Mean nearest-neighbour distance of FeCoPt (Imm2) as a function of pressure

For FeCoPt (Imm2), I searched for the pressure that gives a mean nearest-neighbour distance of 2.5440 Å, within 0.0010 Å. The runs used PBEsol in VASP. The runs are limited to 0, 2, 4 and 6 GPa.

Starting at 0 GPa, I got 2.5513 Å. The current value is too high. The relevant fact here is that pressure usually brings the atoms closer together. Following it, the next setting is 4 GPa. That run gives 2.5373 Å. A linear estimate through the last two runs points to about 2.1 GPa. 2 GPa is the nearest setting available, and it gives 2.5445 Å. This one is within the tolerance. The search is finished.